Here we search for the biaxial strain in the (0001) plane that brings the volume per atom of SiGe2Sn (R3m) to 25.01 Å³, to within 0.04 Å³. Each trial is a calculation with MACE-MPA-0 in MACE. Only -0.8, 0, +0.8 and +1.6 % are available as settings for the runs, and any answer must be chosen from among them.

The first run is made at 0 % and gives a value of 25.27 Å³. With a value that is too high, we can use what physics tells us to pick the next setting. In this case stretching a crystal usually gives it more volume, which points toward −0.8 %, and that setting gives 25.02 Å³. That result is close enough to the target, 25.01 Å³, and the search ends after two runs.